**Which biaxial strain in the (0001) plane gives Ti2AlN (P6_3/mmc) the mean nearest-neighbour distance we want?**

At which biaxial strain in the (0001) plane does the mean nearest-neighbour distance of Ti2AlN (P6_3/mmc) reach 2.2303 Å, within 0.0010 Å? I answer this with PBEsol calculations in VASP. You can choose among -3, -2, -1 and 0 %, since these are the settings at which runs can be done.

I begin with 0 %, which yields 2.2507 Å.

The value so far is too high. Since stretching a crystal usually moves its atoms apart, I know which side to search on, and I try -1 % next. It gives 2.2439 Å.

A straight line through the last two runs reaches the target at about -3.0 %. The nearest setting available is -3 %, and it gives 2.2303 Å.

That is within the tolerance, which ends the search.